Here is how I looked for the pressure that brings the electronic permittivity of BaTiO3 (R3m) to 5.9, within 0.1. All runs used PBE in VASP. Runs are possible at 0, 5, 10 and 15 GPa and at no setting in between.

I started at 0 GPa, which gave 5.5. After the first result came back too low at an end of the range, the search could only go one way. 5 GPa was next in line and returned 5.9. This lands close enough to the target of 5.9, and the search ended after two runs.